At what biaxial strain in the (11-20) plane does the volume per atom of ZrMo3C2N2 (P-3m1) come to 10.702 Å³, within 0.020 Å³? This is answered by calculations with PBEsol, carried out in VASP 6.6.1. Calculations exist at 0, +1, +2 and +3 %. Settings in between were not run.

Starting at +2 %, the calculation gives 10.979 Å³.
The current value is too high, and stretching a crystal usually gives it more volume. The search therefore moves to 0 %, which gives 10.705 Å³.
The result is within the tolerance, so the search stops here.